To find the strain along [100] under uniaxial stress at which GeSnO4 (Cmmm) has a maximum zone-centre phonon frequency without LO shift of 733.30 cm⁻¹, within 0.90 cm⁻¹, a series of PBE calculations was run in VASP. Only the settings -0.8, 0, +0.8 and +1.6 % were available for the runs.

At 0 %, the first calculation gives a value of 744.27 cm⁻¹. The first value lies above the target, but with only one point the direction is unclear. A second run at -0.8 % gives 751.25 cm⁻¹. From the last two runs, a linear estimate puts the target at about +1.26 %. The closest setting available is +1.6 %, and there the result is 733.07 cm⁻¹. The value is close enough to the target, and the search ends after three runs.